### Candidates among crystals that contain copper for a required minimum direct gap

A minimum direct gap of 0.621 eV, within 0.050 eV, was sought among 11 crystals that contain copper by calculating one candidate at a time with vdW-DF-cx in SIESTA.

Earlier calculations have provided the formation energy for each candidate. These values are given below.

```
candidate	formation energy (eV/atom)
NbCuSe2O7 (Cmcm)	-1.21
LiTaCu2S4 (P-42m)	-0.87
Al3CuP2Te2 (P-4m2)	-0.39
RbTiCuN2 (P-4m2)	-0.85
Zn2GaCuTe4 (I-42m)	-0.23
Mg2GaCuTe4 (I-42m)	-0.47
Cu3AgO2 (R-3m)	-0.35
CuAgBr2 (P-4m2)	-0.36
ScGaCu2O4 (P-3m1)	-1.97
CuAuICl (Pmm2)	-0.11
Al3CuP2Se2 (P-4m2)	-0.58
```

In the search, use was made of the tendency, seen in earlier results for crystals that contain copper, of a higher formation energy to go mostly with a smaller minimum direct gap. First, RbTiCuN2 was calculated, yielding a minimum direct gap of 1.322 eV. The target having been exceeded, Zn2GaCuTe4 was chosen for its higher formation energy of -0.23 eV/atom. Its calculation gave 0.666 eV. The result matches the target of 0.621 eV, and the search among the crystals was ended.